The biaxial strain in the (010) plane at which the volume per atom of BaSn2PbS4 (C2/m) reaches 27.04 Å³, within 0.03 Å³, is sought by calculations with PBEsol in ABINIT 10.8.3. Only the settings 0, +0.5, +1 and +1.5 % are available for runs.

A first run is made at 0 % and gives 26.52 Å³. The value obtained so far is too low. Since stretching a crystal usually gives it more volume, +1 % was run next, and 26.87 Å³ was obtained. A linear estimate from the last two runs places the target at about +1.49 %. The run is made at +1.5 %, the nearest available setting, and gives 27.05 Å³. This meets the target: at +1.5 %, a value of 27.05 Å³ is obtained.